It was to be determined which of 9 films that contain selenium has a minimum direct gap of 2.082 eV within 0.040 eV. Candidates were calculated one after the other using GPAW at the PBE level.

Values of mean nearest-neighbour distance from earlier calculations are collected below for all candidates.

| candidate | crystal structure | film | mean nearest-neighbour distance (Å) |
|---|---|---|---|
| InCuSeS(11-20) | R3m | 4.0 Å | 2.36 |
| Hg2SeS(10-10) | P6_3mc | 7.5 Å | 2.54 |
| Cs2Se3(100) | Cmc2_1 | 8.1 Å | 2.87 |
| Hg2TeSe(11-20) | P3m1 | 6.9 Å | 2.70 |
| Pb3TeSe2(100) | Immm | 12.8 Å | 2.95 |
| MgZn2SeS2(100) | I-4m2 | 4.0 Å | 2.32 |
| Cd2HgSeS2(11-20) | P3m1 | 6.4 Å | 2.53 |
| MgCdSe2(11-20) | P3m1 | 8.6 Å | 2.57 |
| Zn3Te2Se(11-20) | P3m1 | 6.4 Å | 2.53 |

Since, for films that contain selenium, a larger mean nearest-neighbour distance has mostly been accompanied by a smaller minimum direct gap in earlier results, candidates are chosen with this in view.

1. The first candidate was Cs2Se3(100), for which a minimum direct gap of 1.113 eV was obtained.
2. A result below the target was obtained, so MgCdSe2(11-20) was selected, having a smaller mean nearest-neighbour distance of 2.57 Å. The calculation gave 2.058 eV.

The target of 2.082 eV is met by MgCdSe2(11-20), with 2.058 eV. The search required two runs.